This section finds, by PBEsol calculations in GPAW, the strain along [100] under uniaxial stress at which the maximum atomic spin moment of MnCoNi2 (Pmmm) comes within 0.007 μB of 2.695 μB. Calculations are available only at -3.6, -2.4, -1.2 and 0 %.

At 0 %, the calculation yields 2.733 μB. The value from the first run, taken at the outermost setting, was too high. This left one side of the range open, and -1.2 % was tried next, with the result 2.691 μB.

This meets the target within the tolerance. No further runs were made. Exactly 2.695 μB corresponds, by interpolation between the runs, to about -1.09 %.